**Finding the strain along the line at right angles to a shortest lattice vector under uniaxial stress for a target band gap in WSeS (single layer)**

The goal is the strain along the line at right angles to a shortest lattice vector under uniaxial stress at which WSeS (single layer) has a band gap of 2.097 eV, to within 0.010 eV. Runs use GFN1-xTB in tblite 0.8.0. Only the settings 0, +1, +2 and +3 % are available for runs.

Starting at 0 %, the result is 2.127 eV. +1 % is tried next and gives 2.055 eV. It was the only direction left, because the first run used an extreme setting and its value was too high. Between 0 % and +1 % there is no further setting, and the target 2.097 eV lies between their results. Neither is within the tolerance. The closest result is 2.127 eV, from 0 %. Interpolating linearly, the target would be met at about +0.4 %.